The question here is which of 12 crystals that contain tantalum has a longitudinal speed of sound of 6.7 km/s, within 0.1 km/s. We calculate the longitudinal speed of sound for one candidate at a time, using PET-OMat-S in UPET. For each candidate, the mean nearest-neighbour distance from earlier calculations is listed here.

| candidate | structure | mean nearest-neighbour distance (Å) |
|---|---|---|
| TaPt5 | C2/m | 2.7637 |
| TaVN2 | Pmm2 | 2.1459 |
| Hf3TaSiGe | Aem2 | 2.7072 |
| TaNb | CsCl type | 2.8736 |
| LaHfTaO6 | P312 | 2.0687 |
| TaNbV2O8 | C222 | 2.0044 |
| TaMoN | P3m1 | 2.1510 |
| TaVNi4 | Pmmn | 2.4958 |
| Ta6V7 | R-3m | 2.6334 |
| Ta4As3P | C2 | 2.5832 |
| Ta8Si7C | Fm-3m | 2.4289 |
| Ta2NbCo9 | P-3m1 | 2.5721 |

In crystals that contain tantalum, as earlier results show, the longitudinal speed of sound mostly decreases as the mean nearest-neighbour distance becomes larger. This served as our guide in the search.

We start with Ta8Si7C, which gives 4.7 km/s. The result is below the target. We therefore pick TaNbV2O8, whose mean nearest-neighbour distance is smaller at 2.0044 Å, and obtain 6.7 km/s. That matches the target of 6.7 km/s, and the search stops after two runs.